Searching crystals of two elements for a target minimum direct gap

The search covers 10 crystals of two elements. The goal is a minimum direct gap of 0.673 eV within 0.100 eV, calculated for each candidate in turn with optB88-vdW in SIESTA. The structures come from an earlier relaxation with PBEsol, not with the method used here.

The table below lists the mean atomic mass of every candidate, which is already known.

| candidate | structure | mean atomic mass (u) |
|---|---|---|
| Sn3N4 | Fd-3m | 58.9 |
| Ta3N5 | Cmcm | 76.6 |
| Hf3N4 | Fd-3m | 84.5 |
| SiC | R3m | 20.0 |
| GaP | wurtzite | 50.3 |
| SiO2 | Ima2 | 20.0 |
| FeTe2 | Pnnm | 103.7 |
| HfO2 | P2_1/c | 70.2 |
| Ge3N4 | Fd-3m | 39.1 |
| SrSi2 | Pnma | 47.9 |

The choice follows a trend from earlier results for crystals of two elements. Where the mean atomic mass is higher, the minimum direct gap is mostly smaller. The first candidate is HfO2, and its minimum direct gap comes out as 4.043 eV. That is too high, so the next candidate has a higher mean atomic mass: FeTe2, with 103.7 u. It gives 0.689 eV. That matches the target of 0.673 eV, and the search ends after two runs.